This section searches 10 crystals of space group P3m1 that contain nitrogen for one with a band gap of 3.08 eV to within 0.10 eV, calculating the band gap of each candidate in turn with PBE+SOC in GPAW 26.7.0. Lattice parameters and atomic positions come from an earlier relaxation with PBEsol. For all candidates the mean atomic mass is available in advance, as listed below.

\begin{tabular}{lr}
\hline
candidate & mean atomic mass (u) \\
\hline
GaInAsN & 68.37 \\
TaNbCN & 74.97 \\
YAlInN3 & 45.45 \\
AlGaInN3 & 42.26 \\
Al2GaN3 & 27.62 \\
LaAlInN3 & 53.79 \\
Y2GaN3 & 48.26 \\
AlGaPN & 35.42 \\
AlGaAsN & 46.41 \\
Al2BN3 & 17.80 \\
\hline
\end{tabular}

In earlier results for crystals of space group P3m1 that contain nitrogen, mean atomic mass and band gap mostly move in opposite directions, with a higher mean atomic mass corresponding to a smaller band gap. Candidates are chosen accordingly.

The search begins with Y2GaN3, for which the calculated band gap is 1.01 eV.

Since the result falls short of the target, the search turns to Al2BN3, whose mean atomic mass is lower, at 17.80 u. Its result is 3.08 eV.

This meets the target within the tolerance, and the search among the crystals ends here.